With MACE-MPA-0 in MACE, 13 crystals of space group P4/mmm that contain iridium are calculated one at a time until a maximum zone-centre phonon frequency without LO shift within 20.0 cm⁻¹ of 240.6 cm⁻¹ is found. The bulk modulus of each candidate is known from earlier calculations and is listed below.

<table>
<tr><th>candidate</th><th>bulk modulus (GPa)</th></tr>
<tr><td>Fe2PdIr</td><td>167.1</td></tr>
<tr><td>AlInIr6</td><td>265.4</td></tr>
<tr><td>CoIrSi4</td><td>164.8</td></tr>
<tr><td>TiIr2W</td><td>253.6</td></tr>
<tr><td>Ti5Ir3</td><td>213.8</td></tr>
<tr><td>Al6RhIr5</td><td>253.0</td></tr>
<tr><td>Ti2CuIr</td><td>154.3</td></tr>
<tr><td>FePtIr6</td><td>343.2</td></tr>
<tr><td>Cr6IrRuN2</td><td>243.6</td></tr>
<tr><td>PtIrW6</td><td>285.7</td></tr>
<tr><td>Ni3IrSi8</td><td>169.1</td></tr>
<tr><td>CuIr</td><td>217.2</td></tr>
<tr><td>CaIrSO2</td><td>129.1</td></tr>
</table>

Earlier work on crystals of space group P4/mmm that contain iridium shows that a higher bulk modulus is mostly found together with a lower maximum zone-centre phonon frequency without LO shift, and this is used to direct the search.

The first candidate is FePtIr6, and its maximum zone-centre phonon frequency without LO shift comes out at 195.8 cm⁻¹. This is too low, so a crystal with a lower bulk modulus is taken next: PtIrW6, with 285.7 GPa. It gives 116.2 cm⁻¹. The outcome for PtIrW6 runs counter to the expected tendency. Clearly more than the bulk modulus matters here. The search is continued. Since the value lies below the target, Cr6IrRuN2 is chosen for its lower bulk modulus of 243.6 GPa. Its result is 592.0 cm⁻¹. Joining the two latest results by a straight line places the target near a bulk modulus of 274.7 GPa. AlInIr6, with 265.4 GPa, is the nearest remaining candidate and yields 243.3 cm⁻¹. This crystal meets the target of 240.6 cm⁻¹, which concludes the search after four runs.